Finding a crystal with a chosen minimum direct gap among crystals of four elements

Among 10 crystals of four elements, we are looking for one whose minimum direct gap is 3.45 eV, to within 0.10 eV. Each candidate is calculated in turn with PBEsol in VASP 6.6.1.

For each candidate, the volume per atom is already known from earlier calculations. The values are collected in the following table.

```
candidate   structure  volume per atom (Å³)
AlGa4AsP4         R3m                  20.7
ZrPbS2F2         P4mm                  16.8
AlInCu2Se4        I-4                  22.7
BaZr2PbO6        P4mm                  14.5
LiGaTeS          Aem2                  24.3
Ga3InB2P6       P-4m2                  17.7
CaMgTi2O6        Imm2                  10.6
RbLaTiO4         I4mm                  16.2
MgZn2TeS2        P3m1                  23.2
Zn2AlPN4          I-4                  10.4
```

Among crystals of four elements, a larger volume per atom usually goes with a smaller minimum direct gap, according to earlier results. This helps us decide which candidate to try next. First up is CaMgTi2O6. Its minimum direct gap is 2.38 eV. The value lies below the target, so we turn to Zn2AlPN4, whose volume per atom of 10.4 Å³ is smaller. It comes out at 3.47 eV. This is the crystal we were looking for.